Using PET-OMat-S in UPET, candidates among 8 crystals that contain aluminium are calculated one by one until one has a shear modulus within 3 GPa of 29 GPa. Given data: the formation energy of every candidate, taken from earlier calculations.

```
candidate	formation energy (eV/atom)
Al8Pt3Ru5 (Pm-3m)	-0.87
AlGaIn2As4 (Pmm2)	-0.30
Al3Co3CuPt (P4mm)	-0.49
Al3B3PN5 (P3m1)	-0.86
Al4Ni3Ru (P4/mmm)	-0.68
YAl7N8 (P4/mmm)	-1.15
Al8Sb3As5 (Cm)	-0.33
ScAl5N6 (P3m1)	-1.45
```

Since earlier results for crystals that contain aluminium mostly pair a higher formation energy with a lower shear modulus, this trend directs the search. Candidate one, Al3Co3CuPt, has a shear modulus of 79 GPa. To bring the value down, AlGaIn2As4 is taken next, since its formation energy is higher (-0.30 eV/atom). The result is 30 GPa. Since this result meets the target within the tolerance, this crystal is the answer.